Which of 16 crystals that contain sulfur has a volume per atom of 23.257 Å³, within 0.300 Å³? To answer this, the volume per atom is calculated for one candidate at a time with PET-OMat-S+D3(BJ) in UPET 0.3.1. The mean atomic mass of each candidate is already known and is listed below.

```
candidate	structure	mean atomic mass (u)
LiBS2	I-42d	20.47
Sn4SeS7	Cm	64.85
Ga2Cu2SeS3	C2	55.21
Hf3SeS5	P3m1	86.08
Cd4Hg2Se5S	Cm	106.48
CuSbS2	Pnma	62.36
Sn2SeS3	P2_1/m	68.76
In2Se2S	P-3m1	83.93
Zn5TeS4	I-4m2	58.27
Mo2SeS3	Imm2	61.18
GeSnS4	I4_1/a	53.26
HfSeS	R3m	96.51
Zn2TeS	P-4m2	72.60
Li6HS2Br	C2	18.67
Zr2PtS6	P-31m	63.32
InS	C2/m	73.44
```

In earlier results for crystals that contain sulfur, a larger volume per atom was mostly found where the mean atomic mass was higher. This relation, limited to crystals that contain sulfur, is used to select candidates.

1. The search starts with Zn2TeS, which gives 23.626 Å³.
2. The value is too high. A crystal with a lower mean atomic mass is taken next, Sn2SeS3 (68.76 u), and gives 23.611 Å³.
3. This is too high, so the next candidate has a lower mean atomic mass: Sn4SeS7, with 64.85 u. It gives 23.115 Å³.

This is the crystal sought, as its value is close enough to 23.257 Å³.